In this example, the question is which of 8 crystals of three elements has an effective hole mass of 1.1 mₑ, within 0.1 mₑ. We calculate the effective hole mass for one candidate at a time, using PBEsol in CP2K. As a preparation step, all crystal structures were relaxed with rev-vdW-DF2.

Since the band gap of each candidate was calculated earlier, we can list it right away:

\begin{tabular}{lrr}
\hline
candidate & structure & band gap (eV) \\
\hline
W2Te3Se & C2/m & 0.709 \\
MgSn3O4 & P4mm & 1.053 \\
PtSnS4 & P-3m1 & 0.515 \\
ZnSn3O4 & P4mm & 1.040 \\
WMo3O12 & Pm & 1.234 \\
CdSn3O4 & P4mm & 0.403 \\
WMoO6 & Pmc2\_1 & 1.246 \\
WMoO4 & P-6m2 & 0.448 \\
\hline
\end{tabular}

For crystals of three elements, earlier results show a common pattern: when the band gap is larger, the effective hole mass is mostly larger as well. Let's use that to pick candidates.

Starting with WMo3O12, the calculation yields 1.7 mₑ. That is too high, so next is a crystal with a smaller band gap: PtSnS4, at 0.515 eV. It gives 1.1 mₑ. This crystal matches the target, which ends the search after two runs.